Sought here is the biaxial strain in the (010) plane that gives Ni2PtRuGe4 (Pm) a density of states near the Fermi level of 0.316 states/eV per atom within 0.004 states/eV per atom. The values come from LDA in GPAW. Sampling is restricted to -0.75, 0, +0.75 and +1.5 %, with nothing in between.

With 0 % as the starting point, the value is 0.359 states/eV per atom. That is too high, and one run does not show which way to go, so a second run follows at +0.75 %. It gives 0.326 states/eV per atom.

Moving further in the same direction, a run at +1.5 % yields 0.304 states/eV per atom. No setting meets the tolerance. The neighbouring settings +0.75 % and +1.5 % bracket the target of 0.316 states/eV per atom, but neither result lies close enough. Closest is +0.75 %, at 0.326 states/eV per atom. A straight line between the two results reaches the target at about +1.09 %.